### Selection from crystals that contain germanium by band gap

Which of 13 crystals that contain germanium has a band gap of 3.207 eV, within 0.200 eV? Candidates are calculated one after another with WC in GPAW. The calculations were based on structures previously relaxed with PBEsol. Each candidate is listed below together with its known mean atomic mass.

```
candidate      structure  mean atomic mass (u)
Ti3Ir3Si2Ge        P-62m                 94.34
Ga2GeTe4           I-4m2                103.21
SiGeSnN4          P2_1/m                 39.35
LiGeBO4              I-4                 22.05
Si5Ge3PbC3            Pm                 50.13
Mg2SiGeO6             R3                 24.53
Ge3SnO8               C2                 38.72
Mg2TiGeO6             R3                 26.51
SiGe5N8              I-4                 35.95
GeO2              P3_221                 34.88
Cu4Hg2GeSnSe8       Amm2                 92.40
Ni3PtSi3Ge            Pm                 66.01
GeSe4C              C2/m                 66.75
```

For crystals that contain germanium, earlier calculations indicate that the band gap is mostly smaller where the mean atomic mass is higher. Candidates are selected with this in mind.

1. The search starts with Ga2GeTe4, for which 0.000 eV is obtained.
2. Too low. A lower mean atomic mass is chosen next, that of Si5Ge3PbC3 (50.13 u), which yields 0.000 eV.
3. Since the value is too low, LiGeBO4 is calculated next for its lower mean atomic mass of 22.05 u. The result is 4.681 eV.
4. From a straight line through the two latest results, a mean atomic mass of about 30.89 u is expected. Of the remaining crystals, GeO2 (34.88 u) is nearest, giving 3.405 eV.

This matches 3.207 eV within the tolerance, so the search is concluded with this crystal.